Which of 11 crystals of space group I-4m2 has an effective hole mass of 0.301 mₑ, within 0.010 mₑ? To find out, I calculated the effective hole mass for one candidate at a time. I used WC in FLEUR. A relaxation with PBEsol was done first. The calculations here use the resulting structures. The next table shows one value per candidate. It is the minimum direct gap, taken from earlier calculations.

\begin{tabular}{lr}
\hline
candidate & minimum direct gap (eV) \\
\hline
Ga3SbP2 & 0.41 \\
AlGa2As2P & 1.22 \\
Al3SbAs2 & 1.09 \\
AlGa2Sb2P & 0.49 \\
AlGa2AsP2 & 1.32 \\
YSc2InN4 & 0.70 \\
Sc2AlN3 & 2.35 \\
ZnCd2Te2Se & 0.52 \\
AlB2PN2 & 1.13 \\
AlGa2SbP2 & 0.45 \\
Al2GaP3 & 1.73 \\
\hline
\end{tabular}

Earlier results for crystals of space group I-4m2 show a trend. Those with a larger minimum direct gap mostly have a larger effective hole mass. We use this to guide the choice.

I started with AlGa2As2P. The calculation gives 0.167 mₑ. This result is too low. So the next candidate should have a larger minimum direct gap. I chose AlGa2AsP2, with a minimum direct gap of 1.32 eV. It gives 0.215 mₑ. The result falls short of the target. The next crystal needs a larger minimum direct gap. Al2GaP3 fits this with 1.73 eV. Its result is 0.296 mₑ. The result lies within the tolerance. This crystal is the answer, found after three runs.